The task is to find the share of Se replaced by S that brings the maximum zone-centre vibration frequency of CdSe (zinc blende) to 262.4 cm⁻¹, within 5.0 cm⁻¹. Each run uses PBEsol in SIESTA. Runs are possible at 0, 25, 50, 75 and 100 % only.

The initial setting is 0 %, and the result is 193.0 cm⁻¹. The opening run takes the outermost setting and falls short of the target. No setting lies further out, so the next candidate is 50 %. It gives 274.4 cm⁻¹. The runs at 0 % and 50 % enclose the target. A run at 25 %, between them, gives 261.6 cm⁻¹. The value falls within the tolerance of the target, which ends the search. Interpolation between the runs places exactly 262.4 cm⁻¹ at about 26.6 %.